Our search covers 13 crystals that contain lanthanum. The target is a Debye temperature of 232.25 K with a tolerance of 10.00 K. Each step is one calculation with PET-OMat-S in UPET 0.3.1. We start from values found in earlier calculations. The following table gives the volume per atom for each candidate.

```
candidate       structure  volume per atom (Å³)
LaZnCu               Imm2                  21.3
Li2La2Si2Sn        Cmc2_1                  22.9
La2AuPt              Amm2                  26.8
LaPtSb       half-Heusler                  26.9
LaGa2Co              Cmcm                  19.8
La2TiGaO6          P4/mmm                  12.2
LaSm                 R-3m                  35.4
LiLaPbP2             Pmmm                  22.2
La2ZnSiO6          P4/mmm                  11.5
LaNiBi       half-Heusler                  25.5
La2AlFeO6           Fm-3m                  11.2
NaLaPI             P4/mmm                  30.4
LiLaGeP2             Pmmm                  19.4
```

We can make use of earlier results for crystals that contain lanthanum. In those, the volume per atom and the Debye temperature mostly move in opposite directions, so a larger volume per atom points to a lower Debye temperature. We begin with La2AuPt. Its Debye temperature comes out as 149.13 K. That is too low, so next we pick a crystal with a smaller volume per atom: Li2La2Si2Sn, at 22.9 Å³. It gives 319.51 K. A straight line through the last two results puts the target at a volume per atom of about 24.9 Å³. Of the crystals left, LaNiBi comes nearest, with 25.5 Å³. It gives 231.09 K. The result lies within the tolerance, so we have found the crystal we wanted after three runs.